# Screening of crystals that contain aluminium for a target mean nearest-neighbour distance

Which of 8 crystals that contain aluminium has a mean nearest-neighbour distance of 1.7409 Å, within 0.0200 Å, is examined here with PBE in the unnamed plane-wave code, the mean nearest-neighbour distance being calculated for one candidate at a time.

The table below lists the known mean atomic mass of each candidate.

```
candidate          mean atomic mass (u)
BeAlGaO4 (P2_1/m)                 24.24
YAl6GaO12 (P1)                    25.63
Al2Ga3Co5 (R-3m)                  55.78
Sc2Al3GaN6 (C2/m)                 27.05
Al2B2Sb3As (R3m)                  64.47
Al2Ga2AsN3 (Cm)                   38.79
ScAlCdO4 (R3m)                    35.48
Sc2AlGaO6 (R3)                    28.26
```

Earlier results for crystals that contain aluminium show that those with a higher mean atomic mass mostly have a larger mean nearest-neighbour distance. This trend was used to guide the choice of candidates.

1. The first crystal examined is YAl6GaO12, and its mean nearest-neighbour distance is 1.8241 Å.
2. To lower the result, a crystal with a lower mean atomic mass is selected: BeAlGaO4 (24.24 u). Its calculation yields 1.7279 Å.

This crystal meets the target within the tolerance and is thus the one being looked for.